The task in this exercise is to find the strain along [111] under uniaxial stress that brings the mean nearest-neighbour distance of FeSb3 (Im-3) to 2.5358 Å, to within 0.0007 Å, using MACE-MPA-0 as implemented in MACE. Calculations are available only at the following settings: -2.4, -1.6, -0.8 and 0 %.

To start, we try 0 %, which gives 2.5404 Å. So far the result is too high. We know that stretching a crystal usually moves its atoms apart. Following that, the next run uses -1.6 % and yields 2.5307 Å.

Fitting a straight line to the last two results puts the target at roughly -0.76 %. Running at -0.8 %, the nearest setting, gives 2.5354 Å. That value lies close enough to the target of 2.5358 Å, and the search stops after three runs.

Below, the runs just described are set out in the order they were performed.

```
strain (%),mean nearest-neighbour distance (Å)
0,2.5404
-1.6,2.5307
-0.8,2.5354
```